### Tuning the minimum direct gap of CaH2 (Pnma) by changing the thickness of a film with (010) faces

Suppose we need the minimum direct gap of CaH2 (Pnma) to be 4.486 eV, to within 0.020 eV. At which thickness of a film with (010) faces does that happen? Calculations with HSE06@PBE in GPAW can tell us. Before these calculations, the crystal structures had been relaxed with r2SCAN. Keep in mind that runs can only be done at the following settings: 3.5, 5.3, 7.1 and 8.8 Å.

As a first run, we take 7.1 Å. This gives 4.431 eV.

That is too low. With only one run, we do not yet know which way to go, so a second run is made at 8.8 Å. It gives 4.332 eV.

The result got worse, which means the direction was wrong. A run at 5.3 Å, on the other side, gives 4.493 eV.

Here the result matches the target of 4.486 eV within the tolerance, and the search ends.